## Transverse strain of Si3Ge2Sn (P3m1) as a function of strain along [0001] under uniaxial stress

The transverse strain of Si3Ge2Sn (P3m1) depends on the strain along [0001] under uniaxial stress. The setting at which it reaches −0.37 %, within 0.05 %, is located here by calculations with CHGNet 0.3.0 in the chgnet package. The available settings are restricted to -1, -0.5, +0.5 and +1 %, and no intermediate values can be computed.

Starting at −1 %, one obtains 0.52 %.

At this stage the result is too high. It is known that a crystal that is stretched in one direction usually shrinks across it, and the search therefore moves to −0.5 %, where the value is 0.29 %.

On a linear estimate from the preceding two runs, the target should be met near +0.93 %. The next run is at +1 %, the nearest setting available, and gives −0.40 %.

It agrees with the target of −0.37 % within the tolerance, which concludes the search.